At which isotropic strain does the volume per atom of ZnBr2 (fluorite) reach 24.97 Å³? A deviation of 0.20 Å³ is allowed. The runs use PBE in the unnamed code. The settings at which a calculation may be performed are restricted to -1.16, 0, +0.41, +1.49, +3.13 and +5.01 %.

The first run is at 0 %. It gives 25.76 Å³. So far the result was too high. It is known that a stretched lattice has more volume per atom. That pointed to -1.16 % as the next setting. The run gave 24.88 Å³. The value is close enough to the target. No further runs are needed.